A mean nearest-neighbour distance of 3.39 Å, within 0.01 Å, is targeted for Na (Pm-3n) by varying the thickness of a film with (001) faces. All runs were made in SIESTA with PBE. It should be kept in mind that calculations are possible at 4.1, 7.5, 10.8 and 14.1 Å and at no other settings.

The initial run was done at 4.1 Å and yields 3.29 Å. The first run was made at an extreme of the available settings, and its result was too low. Only settings on one side therefore remain, so 7.5 Å was tried next. This gave 3.34 Å. The direction was correct but the step was too short. At 10.8 Å, further along, 3.37 Å is obtained. Moving in the same direction, a run at 14.1 Å was made, since the last step did not go far enough. It yields 3.39 Å. With this, the tolerance is satisfied and the search was stopped.